**Finding the biaxial strain in the (0001) plane that gives GeSiC2 (P-6m2) a target minimum direct gap**

Runs with PBEsol+D3(BJ) in GPAW are used to find the biaxial strain in the (0001) plane at which the minimum direct gap of GeSiC2 (P-6m2) equals 1.36 eV within 0.01 eV. The structures used here had first been relaxed with PBE+D3(BJ). Calculations are available only at the following settings: -0.75, 0, +0.75 and +1.5 %.

The first run, at 0 %, gives 1.41 eV. The result exceeds the target. A second run at -0.75 %, needed to find the direction, yields 1.47 eV. The linear estimate from the last two runs is about +0.62 %. We take +0.75 %, the nearest setting available, and obtain 1.36 eV. This lies within the tolerance of the target, so the search ends after three runs.